At which pressure does the lattice parameter a of Ta2CoRu (P4/mmm) reach 3.09 Å, within 0.01 Å? We answer this with SevenNet-l3i5 calculations in SevenNet. We can run calculations at 0, 4, 8 and 12 GPa, and at no other settings.

At 0 GPa, the starting point, the result is 3.11 Å. It is well established that pressure usually shortens the lattice parameters. With the current value too high, the sensible next choice is 8 GPa, and it yields 3.07 Å.

A linear estimate from the last two results puts the target near 4.0 GPa. We therefore run at 4 GPa, the closest available setting, and obtain 3.09 Å. This is close enough to the target of 3.09 Å, within the tolerance, and the search ends after three runs.